Sought: a crystal among 12 films with (110) faces with a band gap of 5.3 eV, to within 0.2 eV. Calculations use HSE06 in the unnamed code, one candidate after another. The table lists the mean nearest-neighbour distance for each candidate, taken from earlier calculations.

| candidate | crystal structure | film | mean nearest-neighbour distance (Å) |
|---|---|---|---|
| LaTaO4(110) | Cmc2_1 | 3.8 Å | 1.95 |
| ZnBeTe2(110) | I-42d | 6.2 Å | 2.44 |
| Ca2Ge3O8(110) | C2/m | 10.3 Å | 1.87 |
| GaAlSb2(110) | I-42d | 13.0 Å | 2.65 |
| HfO2(110) | P2_1/c | 3.6 Å | 1.98 |
| Ba3ZnN2O(110) | P4/mmm | 8.6 Å | 2.26 |
| HfCu2Se3(110) | C2/m | 7.5 Å | 2.39 |
| Ba4P2O(110) | Cmce | 9.7 Å | 2.78 |
| MgHgTe2(110) | I-42d | 11.4 Å | 2.77 |
| CdSn4Se5(110) | I4/m | 13.2 Å | 2.72 |
| ZrO2(110) | P2_1/c | 7.3 Å | 2.01 |
| Sr2ZnAsP(110) | Cmc2_1 | 4.1 Å | 2.58 |

Within films with (110) faces, mean nearest-neighbour distance and band gap mostly move in opposite directions in earlier results, with a larger mean nearest-neighbour distance giving a smaller band gap. This guides which candidate comes next. The first candidate is MgHgTe2(110), and its band gap comes out as 2.1 eV. Too low, so the search moves to a smaller mean nearest-neighbour distance. ZrO2(110), at 2.01 Å, gives 5.4 eV. This crystal meets the target within the tolerance, which ends the search.